The aim here is to find the biaxial strain in the (001) plane for which InSn5 (F222) has a strain normal to the plane of 1.0 %, within 0.2 %, using PBE calculations in VASP. Runs are limited to -2, -1, +1 and +2 %, and no intermediate settings are available.

At +1 %, the starting point, the result is −0.8 %. So far the value is too low. It is known that a crystal that is stretched in a plane usually gets thinner across it. The search therefore moves to −1 %, which gives 0.9 %. This lies within the tolerance, and the search is complete after two runs in total.